## Which of the films that contain aluminium has the wanted electron affinity

The target was an electron affinity of 3.279 eV, within 0.030 eV, and the candidates were 10 films that contain aluminium. I calculated them one at a time with HSE06@PBE in GPAW. The crystal structures had been relaxed with PBE before these calculations. Values of band gap for all candidates were available from earlier calculations, as follows:

```
candidate          crystal structure                    film  band gap (eV)
AlGa2P3(100)                    Imm2                  11.7 Å          1.953
Al3B2P5(100)                    Imm2                   7.2 Å          1.683
Al2O3(001)                      C2/m                  22.0 Å          4.624
AlGaInP3(11-20)                 P3m1                   8.0 Å          2.093
Al3AsP2(100)                    Imm2                  11.8 Å          1.900
AlGaTlP3(010)                   Imm2                   4.0 Å          2.078
AlGa3AsP3(010)                    Cm                   7.9 Å          1.955
Al5B5As2N8(11-20)                  –  7 Å, As at the surface          2.424
GaAlN2(11-20)                   P3m1                   4.8 Å          2.721
AlInSbAs(110)                 P222_1                  13.1 Å          1.312
```

Among films that contain aluminium, earlier results showed band gap and electron affinity mostly moving in opposite directions: a larger band gap usually meant a smaller electron affinity. This guided the choice.

My first pick was AlGa2P3(100), with a result of 3.975 eV. The result was above the target, so the next candidate needed a larger band gap. I chose Al2O3(001) (4.624 eV), which gave 3.291 eV. Since that was close enough to 3.279 eV, this crystal was the one sought.